This entry searches 10 crystals of space group I4/mmm that contain oxygen for a longitudinal speed of sound of 6.42 km/s, within 0.10 km/s. Each candidate is calculated in turn with SevenNet-l3i5 in SevenNet. Earlier calculations provide these values of the volume per atom:

| candidate | volume per atom (Å³) |
|---|---|
| La2ScO2 | 27.8 |
| Ca5Te4O | 29.8 |
| La2AsO2 | 21.1 |
| Zn2CuO3 | 9.9 |
| Na2CuO2 | 14.5 |
| Zr2N2O | 18.3 |
| Mg3Cu2O5 | 9.6 |
| Eu3In2O5F2 | 15.9 |
| Na2PbO2 | 16.3 |
| K2Na2I2O | 32.4 |

Earlier results for crystals of space group I4/mmm that contain oxygen show that a larger volume per atom mostly goes with a lower longitudinal speed of sound. This guides the choice of candidates.

1. The first candidate is Eu3In2O5F2. Its longitudinal speed of sound comes out at 4.65 km/s.
2. Too low. Mg3Cu2O5 is chosen next for its smaller volume per atom of 9.6 Å³. The result is 7.23 km/s.
3. Linear estimate from the last two results: volume per atom of about 11.6 Å³. Nearest remaining candidate: Zn2CuO3, at 9.9 Å³. Result: 5.98 km/s.

This search ends with no crystal found. It used three runs. The wanted volume per atom is expected between 9.6 Å³ and 9.9 Å³, based on the results and the search rule. The candidates not yet computed all fall outside that range. The best result is 5.98 km/s, obtained for Zn2CuO3.